Selection of a crystal from crystals that contain oxygen by its minimum direct gap

The aim is to find which of 13 crystals that contain oxygen has a minimum direct gap of 3.39 eV within 0.08 eV. Calculations with PBEsol+U in SIESTA treat the candidates one after the other. We relax all crystal structures with LDA before these calculations.

The following table gives the known mean atomic mass of each candidate.

```
candidate                  mean atomic mass (u)
Li2TaNbO6 (R3)                             38.4
InPb2SbO6 (P4/mmm)                         74.7
CaTiSeO2 (Pmm2)                            39.8
TiO2 (C2/m)                                26.6
Li2TaVO6 (R3)                              34.2
NbInPb2O6 (P4/mmm)                         71.8
TaSbO5 (Pm)                                54.7
TaVO5 (Pm)                                 44.6
Sr2HfTiO6 (I4/m)                           49.8
BaTiO3 (cubic perovskite)                  46.6
SrTiSeO2 (Pmm2)                            49.3
Zr2HfTiO8 (Pmm2)                           44.7
Li2TaSbO6 (R3)                             41.3
```

The choice of candidates follows a trend seen in earlier results for crystals that contain oxygen. In these, a higher mean atomic mass usually comes with a smaller minimum direct gap.

1. For TaSbO5, the first candidate, the calculation gives 1.86 eV.
2. This is too low, so we turn to a crystal with a lower mean atomic mass: TiO2, with a mean atomic mass of 26.6 u, gives 3.41 eV.

The crystal thus meets the target of 3.39 eV, and no further candidate is needed.